To identify which of 11 crystals of three elements has a minimum direct gap of 5.77 eV within 0.10 eV, we compute the minimum direct gap of individual candidates sequentially with MS2 in VASP. The geometries used here were obtained from an earlier relaxation with PBEsol. For every candidate, the mean atomic mass is available beforehand and is summarized in the table.

| candidate | mean atomic mass (u) |
|---|---|
| InAlSb2 (R3m) | 96 |
| CaCO3 (R-3c) | 20 |
| GaInN2 (P-4m2) | 53 |
| In2SeS (Pmn2_1) | 85 |
| Sn2CO6 (C2) | 38 |
| ScTaO4 (P-4m2) | 48 |
| SiGeO4 (Imm2) | 27 |
| GeSiC2 (R3m) | 31 |
| LaAlO3 (cubic perovskite) | 43 |
| K2HgO2 (I4/mmm) | 62 |
| HfSi3C4 (P-4m2) | 39 |

The choice of the next candidate is informed by earlier results for crystals of three elements, in which the minimum direct gap tends to be smaller where the mean atomic mass is higher.

The search starts with LaAlO3, which gives 3.83 eV.

The result being too low, the search proceeds to CaCO3, whose mean atomic mass of 20 u is lower. It returns 5.77 eV.

With this result, the desired crystal has been found after two runs in total.